Density of Y3In5N8 (Cmm2) as a function of biaxial strain in the (001) plane

The aim is to set the biaxial strain in the (001) plane so that Y3In5N8 (Cmm2) reaches a density of 7.95 g/cm³, to within 0.03 g/cm³. Calculations with LDA in Quantum ESPRESSO 7.5 are used for this. We can only run the calculations at -2.4, -1.2, 0, +1.2 and +2.4 %.

The first run is at 0 %. It gives 7.69 g/cm³.

The result so far is too low. Physics gives a guide here: stretching a crystal usually lowers its density. Following it, we choose −2.4 % and obtain 7.94 g/cm³. That lies within the tolerance. The search is complete after two runs.